From a set of 13 crystals that contain fluorine, a crystal with a formation energy of -3.5995 eV/atom (tolerance 0.1000 eV/atom) is sought. The calculations are carried out with r2SCAN in GPAW, for one candidate at a time.

The mean atomic mass of each candidate is already known and is listed below.

| candidate | structure | mean atomic mass (u) |
|---|---|---|
| NiAuF6 | P-3 | 46.2 |
| NaAlF4 | Cmcm | 21.0 |
| NaAgF2 | P3m1 | 42.2 |
| Ca3AsF3 | Pm-3m | 36.0 |
| CdF2 | P3_121 | 50.1 |
| Ag3SF2 | Immm | 65.6 |
| MgZnFe2F10 | C2 | 28.0 |
| Cs2InAgClF5 | I4mm | 61.9 |
| RbSrCO3F | P-6m2 | 36.0 |
| RbAlF4 | P4/mmm | 31.4 |
| Au5Cl4F | I4/mmm | 114.6 |
| KBaF3 | cubic perovskite | 46.7 |
| AlCuF4 | P-43m | 27.8 |

In earlier results for crystals that contain fluorine, those with a higher mean atomic mass have, for the most part, a higher formation energy. The selection of candidates takes this into account. The first candidate is Ag3SF2, whose formation energy comes out as -0.8394 eV/atom. With the value too high, NaAlF4 is chosen next for its lower mean atomic mass of 21.0 u. The calculation returns -3.5772 eV/atom. With this result inside the tolerance, the crystal sought has been found after two runs.